Which of 12 crystals that contain gold has an elastic constant C12 of 95.99 GPa, within 4.00 GPa? To find out, we run r2SCAN calculations in GPAW 26.7.0, one candidate per run. So we start from what earlier calculations give for the volume per atom of each candidate:

| candidate | structure | volume per atom (Å³) |
|---|---|---|
| MgAu | CsCl type | 17.6 |
| AgAu3 | Cu3Au type | 17.7 |
| Au2Bi | cubic Laves | 21.8 |
| LiCdAuSn | F-43m | 19.2 |
| AlAuTe2 | I-42d | 30.0 |
| MnAu2Sn | Heusler | 18.8 |
| CuAu3 | Cu3Au type | 16.4 |
| NbAu3Te3Se | R3m | 30.2 |
| AuPt | R-3m | 16.5 |
| AlGaAu | half-Heusler | 18.3 |
| Au2Se | Pn-3m | 28.6 |
| LiAu3 | Cu3Au type | 16.6 |

Here is what guides the choice: among crystals that contain gold, a larger volume per atom mostly goes with a lower elastic constant C12, going by earlier results. First up is Au2Se, at 62.28 GPa. This undershoots. The search turns to Au2Bi, whose volume per atom is smaller at 21.8 Å³. The result is 98.59 GPa. This is the crystal that meets 95.99 GPa, and we stop.